### Screening crystals that contain silver for a chosen volume per atom

Which of 12 crystals that contain silver has a volume per atom of 23.14 Å³, within 0.70 Å³? To answer this, we calculate the volume per atom of one candidate after another with CHGNet 0.3.0 in the chgnet package.

The table below gives the mean atomic mass of every candidate, which is known beforehand.

| candidate | mean atomic mass (u) |
|---|---|
| TaAgO3 (P4/mbm) | 67.36 |
| AlCoAgO3 (Imm2) | 40.30 |
| BaAg5 (P6/mmm) | 112.78 |
| Li3Ag3Sn2 (R3m) | 72.73 |
| GaCuAg5Sn (Pmm2) | 98.92 |
| AlAgTe2 (I-42d) | 97.51 |
| InAgO2 (R-3m) | 63.67 |
| CuAg7O4 (R-3m) | 73.55 |
| SrAgAs (P6_3/mmc) | 90.14 |
| GaAgSe2 (I-42d) | 83.88 |
| Na4AgCl5 (Immm) | 37.71 |
| Cs2AgBiCl6 (Fm-3m) | 79.54 |

For crystals that contain silver, earlier results indicate that the volume per atom is mostly larger where the mean atomic mass is higher. The choice of candidate is guided accordingly.

We begin with TaAgO3, for which the calculation gives 12.54 Å³. Too low a value calls for a higher mean atomic mass. The next candidate is GaCuAg5Sn, at 98.92 u, and it yields 17.80 Å³. As the result is too low, we proceed to BaAg5, whose mean atomic mass of 112.78 u is higher. The calculation gives 23.65 Å³. This crystal is therefore the one sought, and the search ends here.